Among 13 films that contain aluminium, the aim is to find one whose ionisation energy equals 5.275 eV to within 0.060 eV. Candidates are calculated one after another with PBEsol+D3(BJ) in GPAW 26.7.0. The crystal structures used in these calculations had previously been relaxed with PBEsol. Earlier calculations provide the band gap for all candidates. These values are collected below.

| candidate | crystal structure | film | band gap (eV) |
|---|---|---|---|
| AlGaSbP(11-20) | P3m1 | 12.3 Å | 0.7 |
| AlN(110) | zinc blende | 6.2 Å | 2.5 |
| AlGaPN(11-20) | P3m1 | 3.5 Å | 2.5 |
| LiAlO2(001) | P4_12_12 | 9.4 Å | 3.8 |
| AlAgS2(110) | I-42d | 6.0 Å | 1.8 |
| Al7As5P2(110) | – | 14 Å, P at the surface | 0.7 |
| AlGaO3(11-20) | R3c | 4.9 Å | 2.1 |
| Al2GaAsP2(010) | Imm2 | 11.7 Å | 1.0 |
| AlIn2SbP2(100) | Imm2 | 4.2 Å | 1.5 |
| Al2In2BAs5(010) | Cm | 7.9 Å | 0.8 |
| Al3InAs4(010) | Cm | 10.2 Å | 0.8 |
| Al7Sb2As5(110) | – | 14 Å, Sb at the surface | 0.2 |
| AlGaSbAs(11-20) | R3m | 8.4 Å | 0.8 |

The choice of candidates is guided by earlier results for films that contain aluminium, in which a larger band gap mostly coincides with a higher ionisation energy. Starting with Al7Sb2As5(110), the ionisation energy is found to be 4.741 eV. This result is too low, so the next candidate has a larger band gap: Al2GaAsP2(010), with 1.0 eV. It gives 5.333 eV. This crystal fulfils the condition, which concludes the search.